We want the share of Bi replaced by Sb at which the lattice parameter b of Bi2Se2S (R-3m) reaches 3.996 Å, within 0.006 Å, and we find it with r2SCAN+D3(BJ) calculations in the unnamed plane-wave code. The runs are limited to 0, 25, 50, 75 and 100 %, and nothing in between.

Running first at 25 %, we get 4.063 Å. That is too high, and one run doesn't tell us which way to go, so we try 0 % next, which gives 4.093 Å. A straight line through our last two results says about 81 %. We pick 75 %, the setting nearest to it, and get 3.999 Å. This one lands close enough to 3.996 Å, inside the tolerance, and the search ends.